Workflow record: mean nearest-neighbour distance of AlGa2SbAs2 (Imm2) controlled by strain along [100] under uniaxial stress

For AlGa2SbAs2 (Imm2), the strain along [100] under uniaxial stress was sought at which the mean nearest-neighbour distance equalled 2.498 Å to within 0.001 Å. The runs used r2SCAN in VASP. Calculations could be carried out only at -2.25, -1.5, -0.75 and 0 %.

A first calculation was made at 0 %. The result was 2.503 Å.

At this point the result was too high. It is known that stretching a crystal usually moves its atoms apart. The search therefore moved to -0.75 %, which gave 2.498 Å. With the result within the tolerance around the target of 2.498 Å, the search was complete after two runs.